# Which biaxial strain in the (001) plane gives TaNbRu2 (P4/mmm) the density of states near the Fermi level we want?

At which biaxial strain in the (001) plane does the density of states near the Fermi level of TaNbRu2 (P4/mmm) reach 0.888 states/eV per atom, within 0.005 states/eV per atom? I answer this with PBEsol calculations in GPAW 26.7.0. Keep in mind that the calculations cover just -1.6, -0.8, 0, +0.8 and +1.6 %. Values in between were not computed.

My first run, at 0 %, gives 0.877 states/eV per atom. I am below the target and do not yet know in which direction to go. At −1.6 % I get 0.834 states/eV per atom. That step moved away from the target, so I switch to the other side, at +1.6 %. It gives 0.928 states/eV per atom. Since 0 % and +1.6 % bracket the target, my next run is at +0.8 %, in between. It yields 0.891 states/eV per atom. Close enough: the search finishes here, after four runs in total.